**Which of the films that contain potassium has the wanted work function**

Here the question is which of 12 films that contain potassium gives a work function of 3.359 eV. A deviation of 0.070 eV is allowed. The work function is calculated candidate by candidate, using PBEsol in VASP.

Earlier calculations give the mean nearest-neighbour distance of each candidate. The table lists them.

```
candidate      crystal structure                    film  mean nearest-neighbour distance (Å)
KNi2Se2(100)              I4/mmm                   3.9 Å                               2.4415
KCu3S2(100)                 C2/m                   6.6 Å                               2.3426
KMnCuS2(100)               I-4m2                   5.8 Å                               2.4191
KNbS2(11-20)            P6_3/mmc                   3.4 Å                               2.6201
K2AgHg3(110)                   –  9 Å, Ag at the surface                               3.0045
KTiSe2(11-20)                R3m                   5.6 Å                               2.6628
KLi2(001)                      –  8 Å, Li at the surface                               3.2594
K2Zn6O7(110)            P4_2/mnm                   7.7 Å                               1.9929
KMnFeAs2(110)               Cmme                   4.9 Å                               2.4467
KHg2(110)                   Imma                  10.8 Å                               3.1619
Cs2K(001)                      –  8 Å, Cs at the surface                               4.9429
KNa2Bi3(110)                   –  14 Å, K at the surface                               3.2632
```

The choice is guided by earlier results. In films that contain potassium, the mean nearest-neighbour distance and the work function mostly move in opposite directions. A larger mean nearest-neighbour distance points to a smaller work function.

Start with KMnFeAs2(110). The calculation gives 3.738 eV.

That is too high. So the next crystal should have a larger mean nearest-neighbour distance. The choice is K2AgHg3(110), with a mean nearest-neighbour distance of 3.0045 Å. It gives 3.035 eV.

The last two results define a straight line. That line meets the target at a mean nearest-neighbour distance near 2.7474 Å. So KTiSe2(11-20) is next, at 2.6628 Å. It yields 3.241 eV.

The value falls short. So the search moves to a smaller mean nearest-neighbour distance. Next is KNbS2(11-20), with 2.6201 Å. It yields 3.350 eV.

This is the crystal we were looking for.